### Candidate search by volume per atom across crystals with the cubic perovskite structure that contain oxygen

Using VASP 6.6.1 with LDA, 10 crystals with the cubic perovskite structure that contain oxygen are screened one at a time for a volume per atom of 10.8 Å³, within 0.2 Å³.

Known values of mean atomic mass for all candidates are given in the following table.

| candidate | mean atomic mass (u) |
|---|---|
| SrCoO3 | 39 |
| KTeO3 | 43 |
| FePbO3 | 62 |
| BaTiO3 | 47 |
| SrZrO3 | 45 |
| KGeO3 | 32 |
| SrTiO3 | 37 |
| BaScO3 | 46 |
| BaBiO3 | 79 |
| KPbO3 | 59 |

For crystals with the cubic perovskite structure that contain oxygen, earlier results link a higher mean atomic mass to a larger volume per atom in most cases. The choice of candidates follows that trend.

The first candidate is SrTiO3, and its volume per atom comes out as 11.5 Å³. The value is above target. A lower mean atomic mass should help, so KGeO3 (mean atomic mass 32 u) was run next and gives 10.8 Å³. That matches the target of 10.8 Å³, and the search ends after two runs.